The biaxial strain in the (001) plane that gives CdTe (zinc blende) a chosen in-plane stress

For CdTe (zinc blende), the aim is to locate the biaxial strain in the (001) plane at which the in-plane stress equals 0.315 GPa within 0.070 GPa. The runs below were done with PET-MAD-S 1.6 in UPET. Calculations for this entry are available only at -2, -1, +1 and +2 %.

The opening run is made at -2 % and comes out at -0.701 GPa.

The value so far is too low, and since more stretching needs more tensile stress, the next setting to try is +1 %, which gives 0.267 GPa.

The result lies within the allowed deviation from the target, so the search ends after two runs.